Among 12 crystals of three elements, I want the one whose band gap comes to 2.124 eV within 0.200 eV. The band gap is calculated with mBJ in VASP, candidate by candidate. The structures were relaxed beforehand with PBEsol, not with the method used here.

The mean atomic mass of each candidate, known before the search:

\begin{tabular}{lr}
\hline
candidate & mean atomic mass (u) \\
\hline
Pb4Te3S (Pm-3m) & 155.5 \\
Mg2HgTe3 (P3m1) & 105.3 \\
Rb2PtI6 (Fm-3m) & 125.3 \\
TaNbN2 (Imm2) & 75.5 \\
HfSi3O8 (C222) & 32.6 \\
KYS2 (R-3m) & 48.0 \\
Ga3InN4 (P-43m) & 47.5 \\
Si4GeC5 (R3m) & 24.5 \\
ScInO3 (R32) & 41.6 \\
Mg4TeSe3 (Cm) & 57.7 \\
Ga5SbP4 (I-4) & 59.4 \\
PbPTe3 (P2\_1/c) & 124.2 \\
\hline
\end{tabular}

My choice follows earlier results for crystals of three elements, in which a higher mean atomic mass mostly came with a smaller band gap.

I start with KYS2: 3.360 eV. Too high, so next a crystal with a higher mean atomic mass: TaNbN2, at 75.5 u. It gives 0.690 eV. Linear estimate: a mean atomic mass of about 60.7 u. Among the remaining crystals Ga5SbP4 comes closest at 59.4 u. It gives 2.047 eV. This crystal meets the target of 2.124 eV, and the search is over.